To find which of 9 crystals of space group C2/m reaches a longitudinal speed of sound of 4.887 km/s, to within 0.100 km/s, the candidates go through PBEsol calculations in the unnamed code one at a time.

Earlier calculations give the mean nearest-neighbour distance of each candidate, as listed below.

```
candidate   mean nearest-neighbour distance (Å)
Ni2BC                                      1.77
Bi8TeSe3O8                                 2.51
In2BiSbTe4                                 3.12
MgAs2O6                                    1.73
MgSb2O6                                    1.94
Al2Ga2GeO8                                 1.81
AlGa2Cu3O6                                 1.87
InCuSe2                                    2.54
SrW2O6                                     1.97
```

Earlier results for crystals of space group C2/m show that those with a larger mean nearest-neighbour distance mostly have a lower longitudinal speed of sound. This guides the choice of the next candidate. We begin with InCuSe2. Its longitudinal speed of sound comes out as 3.842 km/s. The result lies below the target. We move to a crystal with a smaller mean nearest-neighbour distance, SrW2O6 (1.97 Å), and get 4.875 km/s. That is close enough to the target to end the search, after two runs, with this crystal.